Runs with LDA in CP2K 2026.2 were made to find the share of O replaced by S at which Zn5CdO6 (P3m1) had a density of 5.4 g/cm³, within 0.1 g/cm³. The set of settings at which runs could be made was restricted to 0, 33.3, 50, 83.3 and 100 %.

A first calculation was made at 0 %. The result was 6.1 g/cm³. A value that was too high came from the first run, which had used the setting at the end of the range. The search therefore continued with 50 % on the only side left, and this run gave 5.1 g/cm³. From the last two runs, a linear estimate placed the target near 35 %. The nearest available setting, 33.3 %, gave 5.4 g/cm³. The tolerance was met at this point, and the search ended.

For reference, the runs described above are listed below in the order in which they were made.

| share replaced (%) | density (g/cm³) |
|---|---|
| 0 | 6.1 |
| 50 | 5.1 |
| 33.3 | 5.4 |